The task is to find, among 17 crystals that contain selenium, a crystal with a minimum direct gap of 3.94 eV, to within 0.10 eV. Each candidate is calculated separately with r2SCAN in the unnamed code. A different method, PBE, was used to relax the structures first.

Each candidate comes with a known mean atomic mass, as listed here.

```
candidate,structure,mean atomic mass (u)
Cd5Te4Se,R3m,115
HfSeO5,Pnma,48
Sn4PbTe4Se,I4mm,127
CdHgPb3Se5,Imm2,133
KSbSe2,P2/c,80
CaMnSe2,I4_1/amd,63
Bi2Sb2Te5Se,Cm,138
BaZnSeO,Pm,74
HgSe,P3_221,140
GeSnTeSe,R3m,99
SnSe2O6,P2_1/c,41
ZnCdTeSe,R3m,96
BaMgSeO,Pm,64
ZnCd3Se2S2,Cm,78
Cd3Hg2SeS4,R3m,95
Al2Se3,P6_1,58
Zn2Pb2Te3Se,R3m,126
```

Among crystals that contain selenium, a higher mean atomic mass has mostly gone with a smaller minimum direct gap in earlier results. This helps us decide which candidate to try. Our first calculation is for Bi2Sb2Te5Se. The minimum direct gap is 0.64 eV. The value is below the target. We therefore choose HfSeO5, which has a lower mean atomic mass of 48 u, and obtain 3.33 eV. We are below the target, so the next crystal should have a lower mean atomic mass. SnSe2O6 fits, with 41 u, and gives 3.87 eV. That value is near enough to the target, and we stop here with this crystal.